Which of the crystals that contain copper has the maximum zone-centre phonon frequency without LO shift we want

The question was which of 12 crystals that contain copper comes to a maximum zone-centre phonon frequency without LO shift of 267.1 cm⁻¹, within 20.0 cm⁻¹. I calculated the maximum zone-centre phonon frequency without LO shift one candidate at a time with SevenNet-l3i5 in SevenNet 0.13.0.

The following table gives the volume per atom of all the candidates, as found in earlier calculations.

| candidate | structure | volume per atom (Å³) |
|---|---|---|
| Co2NiCu | I4/mmm | 11.1 |
| ScZr2CuO6 | I-42m | 12.8 |
| AlCuO2 | I-42d | 11.4 |
| Al4CuPt | P4/mmm | 17.4 |
| VFeCu2Sb2 | P4mm | 16.3 |
| AlGa3Cu4O8 | P-3m1 | 11.1 |
| CuSbTeSe | P3m1 | 27.1 |
| Cu2HgSiTeSeS2 | Cm | 22.8 |
| GaCuSO | P3m1 | 15.3 |
| SrCuBiO3 | Cmcm | 16.2 |
| CuAgGeTe3 | Cm | 29.9 |
| NbCo3Cu3Os | P-4m2 | 12.4 |

Since earlier results for crystals that contain copper show that a larger volume per atom mostly comes with a lower maximum zone-centre phonon frequency without LO shift, I let this guide the choice. My first choice was ScZr2CuO6, and its maximum zone-centre phonon frequency without LO shift turned out to be 798.5 cm⁻¹. To bring the value down, the next candidate needed a larger volume per atom, so I took CuAgGeTe3 (29.9 Å³), which gave 208.2 cm⁻¹. On a straight line through the previous two points the target falls at a volume per atom of about 28.2 Å³. Taking the nearest candidate left, CuSbTeSe (27.1 Å³), gave 215.4 cm⁻¹. That is too low, so next I took a crystal with a smaller volume per atom: Cu2HgSiTeSeS2, whose volume per atom is 22.8 Å³. It gave 450.3 cm⁻¹. We have now finished four runs without finding a suitable crystal. Taken together, the search rule and the results suggest a volume per atom somewhere between 22.8 Å³ and 27.1 Å³, with 267.1 cm⁻¹ as the value we were after, but there is no candidate left to try in that range. For reference, the closest value came from CuSbTeSe, which gave 215.4 cm⁻¹.